Screening crystals that contain gallium by formation energy

We looked for a crystal among 12 crystals that contain gallium whose formation energy is -0.25 eV/atom, within 0.03 eV/atom, calculating one candidate at a time using PBE in VASP.

Previous calculations already provide the volume per atom for all candidates. They are collected in the table.

| candidate | structure | volume per atom (Å³) |
|---|---|---|
| AlGa5InSb7 | R3m | 30.941 |
| Ga2InP3 | Cm | 22.663 |
| AlGa3SbAs3 | R3m | 25.226 |
| Ga2Ni6B | P-62m | 11.000 |
| ScZnGaO4 | R3m | 11.706 |
| Al2Ga4As3P3 | Cm | 22.216 |
| Sc4Ga3PN8 | Pm | 12.758 |
| Al2Ga2PN3 | Pmm2 | 13.187 |
| GaIn3Ag3Au | Amm2 | 20.535 |
| Al2Ga2SbAs3 | Cmm2 | 25.204 |
| AlGaSbAs | Pm | 26.890 |
| Al3Ga3As5P | P3m1 | 23.173 |

The choice is guided by earlier results for crystals that contain gallium. In these, crystals with a larger volume per atom mostly also have a higher formation energy.

Starting with Ga2Ni6B, the calculated formation energy is -0.31 eV/atom.

Too low, so we looked for a larger volume per atom. The choice is ScZnGaO4, whose volume per atom is 11.706 Å³, and the result is -2.33 eV/atom.

With ScZnGaO4 the value went the wrong way, contrary to the rule of thumb. Clearly the volume per atom does not decide everything, and the search goes on. Since the value is too low, the next candidate should have a larger volume per atom. That is AlGaSbAs, at 26.890 Å³, and it yields -0.25 eV/atom.

This crystal meets the target of -0.25 eV/atom and is the one we wanted. The search took three runs.